We have 9 crystals of space group P4/mmm that contain sulfur, and we want the one whose bulk modulus comes to 74.39 GPa, give or take 3.00 GPa. Each candidate gets its own LDA calculation in VASP. We start from what earlier calculations tell us about the formation energy of each candidate:

| candidate | formation energy (eV/atom) |
|---|---|
| Pb2SeS | −0.560 |
| GeSnS2 | −0.406 |
| K2TaNbS6 | −1.129 |
| SrNbSO2 | −2.602 |
| NaTaSO2 | −2.304 |
| Cd2SeS | −0.514 |
| Sn2SeS | −0.465 |
| BaNbSO2 | −2.556 |
| Ge2SeS | −0.273 |

To choose the next candidate, we lean on earlier results for crystals of space group P4/mmm that contain sulfur, which show that those with a higher formation energy mostly have a lower bulk modulus.

Our first choice is NaTaSO2, and we get 161.17 GPa.

The result exceeds the target. The next choice, Ge2SeS, has a higher formation energy of −0.273 eV/atom and gives 73.29 GPa.

That matches the target of 74.39 GPa, and we can stop after two runs.